The task is to determine the pressure that brings the density of states near the Fermi level of Fe3Si (Fm-3m) to 0.86 states/eV per atom ± 0.01 states/eV per atom, by calculations with PBE in GPAW with local orbitals. The accessible settings are limited to 0, 5, 10 and 20 GPa.

Starting at 0 GPa, the calculation returns 0.78 states/eV per atom.

A value too low at the extreme setting leaves settings on one side only. Of these, 10 GPa comes next. Its result is 0.85 states/eV per atom. This meets the tolerance. The search is complete.